Which of 8 crystals of the NiAs type has a lattice parameter a of 3.1889 Å, to within 0.0300 Å? We calculate the lattice parameter a with PET-OMat-S in UPET, one candidate at a time. For every candidate the mean atomic mass is known beforehand, and we list it below.

\begin{tabular}{lr}
\hline
candidate & mean atomic mass (u) \\
\hline
ZrN & 52.6 \\
CoP & 45.0 \\
RhGe & 87.8 \\
CoCu & 61.2 \\
AlIr & 109.6 \\
CoSb & 90.3 \\
CoBi & 134.0 \\
CoAs & 66.9 \\
\hline
\end{tabular}

Among crystals of the NiAs type, a higher mean atomic mass has mostly gone together with a larger lattice parameter a in earlier results, and this guides our choice.

1. Our first candidate, AlIr, has a lattice parameter a of 3.5599 Å.
2. Too high, then, and so the next candidate should have a lower mean atomic mass. We take RhGe (87.8 u) and find 3.6619 Å.
3. Contrary to the rule of thumb, RhGe took us further from the target. The mean atomic mass is evidently not the only factor, so we carry on. Since we are above the target, we choose a crystal with a lower mean atomic mass. ZrN, at 52.6 u, gives 3.1913 Å.

That is close enough to the target of 3.1889 Å, so this crystal is our answer.